This report tracks a search for the biaxial strain in the (10-10) plane that brings the mean nearest-neighbour distance of AlGa3SbAs3 (P3m1) to 2.482 Å within 0.003 Å, using PET-OMat-S in UPET. The available settings are limited to -2.4, -1.2, 0, +1.2 and +2.4 %.

The first result, at 0 %, is 2.519 Å. So far the result is too high, and stretching a crystal usually moves its atoms apart. The search therefore moves to −1.2 %, giving 2.500 Å. A straight line through the last two results meets the target at about −2.3 %, so we run at the nearest available setting, −2.4 %, and get 2.482 Å. That lies within tolerance of the target of 2.482 Å. The search ends after three runs.